## Finding the biaxial strain in the (010) plane that gives TiRuO4 (P2_1/c) a chosen volume per atom

What biaxial strain in the (010) plane gives TiRuO4 (P2_1/c) a volume per atom of 10.331 Å³, within 0.020 Å³? MACE-MPA-0 calculations in MACE provide the answer. The choice is limited to 0, +1, +2 and +3 %, since runs are possible only there.

The first result, at +1 %, is 10.103 Å³.

So far the result is too low, and stretching a crystal usually gives it more volume. The search therefore continues with +3 %, giving 10.329 Å³.

The result is within the tolerance, and no further run is needed.